Finding the strain along the line at right angles to a shortest lattice vector under uniaxial stress that gives InS (single layer) a target electron affinity

At which strain along the line at right angles to a shortest lattice vector under uniaxial stress does the electron affinity of InS (single layer) come to 4.73 eV, within 0.01 eV? This is determined here with PBE+D2 calculations carried out in Quantum ESPRESSO. The geometries were taken from an earlier relaxation with PBE. Runs can be carried out only at -1.6, -0.8, 0, +0.8 and +1.6 %, so the answer has to be found among these settings.

As a starting point, a run at 0 % yields 4.66 eV. The result so far is too low, but with only one point the direction of change is not yet known. A second run at -1.6 % gives 4.61 eV. The last two runs define a straight line that crosses the target at about +2.24 %. Of the available settings, +1.6 % is closest, and it yields 4.73 eV. The result of 4.73 eV at +1.6 % is within the tolerance, and +1.6 % is taken as the answer. In all, three runs were needed.